Objective: a lattice parameter c of 4.533 Å ± 0.030 Å for PbTiO3 (P4mm), reached by adjusting the pressure. Method: MACE-MPA-0+D3(BJ), run in MACE. Runs can only be made at the following settings: 0, 4, 8 and 16 GPa.

The initial calculation is made at 16 GPa and returns 3.882 Å.

The result so far is too low, and pressure usually shortens the lattice parameters. On that basis the search continues with 4 GPa, which returns 4.022 Å.

The last step went the right way but not far enough. The next run, at 0 GPa, gives 4.533 Å.

This agrees with the target within tolerance, which ends the search.